Which strain along [0001] under uniaxial stress gives RbLuSe2 (R-3m) a transverse strain of 0.323 %, to within 0.070 %? We find out by calculating with PBE in GPAW 26.7.0. The settings we can actually compute are -3, -1.5, +1.5 and +3 %, and that is the full list.

The first run, at -3 %, gives 0.733 %.

Right now we are too high. Here the physics helps: a crystal that is stretched in one direction usually shrinks across it. That points us to -1.5 %, which gives 0.347 %.

This one lands close enough to 0.323 %, inside the tolerance, and the search ends.